At which share of Te replaced by Se does the volume per atom of ZnCdTe2 (R3m) come to 30.9 Å³, to within 0.3 Å³? Calculations with Stillinger-Weber in LAMMPS are used to find out. Permitted settings for the runs: 0, 25, 50, 75 and 100 %.

At 50 %, the calculated value is 27.8 Å³. This is below the target. Since one run does not show which direction to take, a second run is made at 100 %. It gives 25.1 Å³. Reversing the direction, a run at 25 % gives 29.4 Å³. Direction correct, step insufficient. The next run at 0 % gives 31.0 Å³. The deviation from the target is within the tolerance, which ends the search. An interpolation between the runs places the exact value of 30.9 Å³ near 1.6 %.

For reference, the runs are tabulated below in the order in which they were carried out.

| share replaced (%) | volume per atom (Å³) |
|---|---|
| 50 | 27.8 |
| 100 | 25.1 |
| 25 | 29.4 |
| 0 | 31.0 |